**Target transverse strain for BaCdBiF (P4/nmm): a search over strain along [001] under uniaxial stress**

I search for the strain along [001] under uniaxial stress that brings the transverse strain of BaCdBiF (P4/nmm) to 0.3 % ± 0.1 %, calculating with r2SCAN in the unnamed code. Available settings: -2, -1, +1 and +2 %. Calculations at other settings are not possible.

At +2 %, the result is -0.5 %.

So far the result is too low. Because a crystal that is stretched in one direction usually shrinks across it, the next run used -1 %. It gives 0.3 %. This result lies within the tolerance of the target, and I stop after two runs.